Which of the 11 crystals of space group C2/m reaches a band gap of 4.15 eV, within 0.20 eV, follows from calculations with HSE06 in the unnamed plane-wave code, run for one candidate at a time. The crystal structures come from an earlier relaxation with a different method, rVV10. The following table lists the mean atomic mass of each candidate, which is already known.

| candidate | mean atomic mass (u) |
|---|---|
| CrPS4 | 35 |
| PtWSe2S2 | 100 |
| GeSnBi4S8 | 92 |
| BSbN2 | 40 |
| VSnS4 | 50 |
| GeP | 52 |
| AlB3N4 | 14 |
| InBN2 | 38 |
| TaPt2S6 | 85 |
| CrPS3 | 36 |
| AlBN2 | 16 |

For crystals of space group C2/m, earlier results link a higher mean atomic mass to a smaller band gap in most cases. The choice of the next candidate follows this trend. The search starts with VSnS4, whose band gap comes out at 0.00 eV. That is too low, so the next candidate has a lower mean atomic mass: AlB3N4, with a mean atomic mass of 14 u. It gives 4.01 eV. This crystal meets the target of 4.15 eV, so no further candidate follows.